At what strain along [11-20] under uniaxial stress does Si2GeSn (P3m1) reach a mean nearest-neighbour distance of 2.413 Å, within 0.001 Å? To find out, I run calculations with LDA in VASP. The setup allows runs at -3, -1.5, 0, +1.5 and +3 %, with no settings in between or beyond these.

I start at 0 %, which gives 2.425 Å. The value so far is too high. Since stretching a crystal usually moves its atoms apart, the next run moves to -3 %, which gives 2.413 Å. That is close enough to the target of 2.413 Å, and the search stops after two runs.